Dependence of the minimum direct gap of Ge2As2Te5 (P-3m1) on the biaxial strain in the (0001) plane

This section describes how I searched for the biaxial strain in the (0001) plane at which the minimum direct gap of Ge2As2Te5 (P-3m1) equals 0.40 eV within 0.01 eV, with calculations at the rev-vdW-DF2 level in Quantum ESPRESSO 7.5. Only -1.6, -0.8, 0, +0.8 and +1.6 % can be used as settings.

At +0.8 %, the first calculation yields 0.36 eV. The value is too low. Since one run alone does not indicate the direction, I tried 0 % next and obtained 0.38 eV. A linear estimate from the last two points gives about −0.80 %, so I chose the nearest available setting, −0.8 %. This yields 0.40 eV. This falls within the tolerance, which ends the search after three runs.